At which biaxial strain in the (10-10) plane does the strain normal to the plane of Nb2CN (R-3m) reach 0.3 %, within 0.1 %? This is determined by calculations with PBEsol in Quantum ESPRESSO. No settings other than -1, -0.5, +0.5 and +1 % were considered in the calculations.

A first run is made at +1 %. It gives -0.6 %.

The next run used -0.5 %, which gave 0.3 %. This setting was chosen on the side indicated by physics, since a crystal that is stretched in a plane usually gets thinner across it and the preceding value was too low.

This value lies within the tolerance, so the search was concluded after two runs.